We search for the pressure at which the density of AlCuAg (P3m1) reaches 8.06 g/cm³ within 0.03 g/cm³, using PBEsol calculations in the unnamed plane-wave code. The available settings are limited to 0, 3, 6 and 9 GPa.

A first run at 0 GPa gives a value of 7.55 g/cm³.

The current value is too low. Since pressure raises the density, the next run uses 6 GPa and gives 7.90 g/cm³.

From a straight line through the two most recent runs, the target lies at roughly 8.7 GPa. At 9 GPa, the closest available setting, we find 8.05 g/cm³.

The result meets the target of 8.06 g/cm³ within the tolerance, so the search stops after three runs.